This section describes how I searched for the pressure at which the lattice parameter c of CsInCl4 (P4_2/nmc) equals 8.1166 Å within 0.0600 Å, with calculations at the PBEsol level in VASP 6.6.1. Only 0, 2, 4 and 8 GPa can be used as settings.

Starting at 8 GPa, I obtain 7.6013 Å. I found the value to be too low. As pressure usually shortens the lattice parameters, the next setting to try was 2 GPa, and it gave 8.2747 Å. A linear estimate from the last two points gives about 3.4 GPa, so I chose the nearest available setting, 4 GPa. This yields 7.9895 Å. Since the target of 8.1166 Å lies between the results of the adjacent settings 2 GPa and 4 GPa, and neither is within the tolerance, the search stops here without a match. I take 4 GPa as the closest setting (7.9895 Å). A linear estimate puts the target at about 3.1 GPa.